### Looking for the strain along [001] under uniaxial stress that gives AlAs (zinc blende) the wanted band gap

Goal for AlAs (zinc blende): find the strain along [001] under uniaxial stress at which its band gap reaches 1.41 eV, within 0.01 eV. We calculate this with PBE in FLEUR MaX-R8.1. All geometries had been relaxed with PBEsol before this step. The available settings are limited to 0, +1.5, +3 and +4.5 %, and the answer must be sought among these.

First run at 0 %: 1.46 eV. Since the first run already used an extreme setting and its value was too high, the search can only move one way. +3 % is next and gives 1.35 eV. The linear estimate says about +1.4 %. We ran the nearest available setting, +1.5 %, and got 1.40 eV. This falls within the tolerance of the target, and the search ends after three runs.